The aim of this search is to find which of 9 crystals that contain boron has an effective electron mass of 0.559 mₑ, within 0.010 mₑ. The effective electron mass is calculated with PBE in VASP for one candidate at a time. The band gap of each candidate, known from earlier calculations, is listed in the table below.

| candidate | structure | band gap (eV) |
|---|---|---|
| AlGaBAs3 | C222_1 | 1.122 |
| InBN2 | I-42d | 1.759 |
| Al2GaBN4 | Ama2 | 2.994 |
| Al10GaBN12 | P1 | 3.652 |
| AlBSbP | P3m1 | 0.684 |
| AlB2N3 | Cmc2_1 | 4.232 |
| BaScAlB2O7 | R3 | 4.530 |
| Ga3B2P5 | R3m | 0.729 |
| RbCd2BO3F2 | R32 | 2.197 |

Earlier results suggest a useful rule for crystals that contain boron: where the band gap is larger, the effective electron mass is mostly larger as well. The search followed this rule in choosing candidates.

1. The search begins with Ga3B2P5, for which the calculation gives 0.348 mₑ.
2. With the result too low, RbCd2BO3F2 is chosen next for its larger band gap of 2.197 eV. It gives 0.558 mₑ.

With this result the search is complete: this crystal is the one that was looked for, and it took two runs to find it.